The question here is at which pressure the lattice parameter a of Pd6Si2Ge (P-6) reaches 6.581 Å, within 0.005 Å. It is answered with PBE calculations in CP2K 2026.2. Calculations for this entry are available only at 0, 3, 6 and 9 GPa.

At 0 GPa, the starting point, the calculation yields 6.651 Å.

The value so far is too high, and since pressure usually shortens the lattice parameters, the next setting to try is 6 GPa, which gives 6.591 Å.

Still short of the target after a step in the right direction, the next run goes on to 9 GPa and gives 6.566 Å.

This search does not end in a match. The results for the neighbouring settings 6 GPa and 9 GPa lie on either side of the target of 6.581 Å, each outside the tolerance. The nearer is 6 GPa at 6.591 Å. By linear interpolation, the target corresponds to about 7.2 GPa.